# Maximum zone-centre phonon frequency without LO shift among crystals of space group P-4m2 that contain nitrogen

We seek, among 9 crystals of space group P-4m2 that contain nitrogen, a crystal whose maximum zone-centre phonon frequency without LO shift is 576 cm⁻¹ to within 20 cm⁻¹. Each candidate is calculated in turn using PBE in Quantum ESPRESSO 7.5.

The table lists the bulk modulus of every candidate, taken from earlier calculations.

\begin{tabular}{lr}
\hline
candidate & bulk modulus (GPa) \\
\hline
InBN2 & 204.0 \\
RbScCdN2 & 44.9 \\
GaInN2 & 146.4 \\
Ga2PN & 110.5 \\
B2PN & 220.5 \\
RbMgScN2 & 45.6 \\
InAlN2 & 154.0 \\
AlBN2 & 256.1 \\
ScInN2 & 130.2 \\
\hline
\end{tabular}

The choice is guided by a trend seen in earlier results for crystals of space group P-4m2 that contain nitrogen: a higher bulk modulus mostly comes with a higher maximum zone-centre phonon frequency without LO shift.

The first candidate is InAlN2. Its maximum zone-centre phonon frequency without LO shift comes out as 613 cm⁻¹. This result is too high. A crystal with a lower bulk modulus is tried next. That is GaInN2, with a bulk modulus of 146.4 GPa. It gives 591 cm⁻¹. The result meets the target of 576 cm⁻¹, so this is the crystal that was looked for.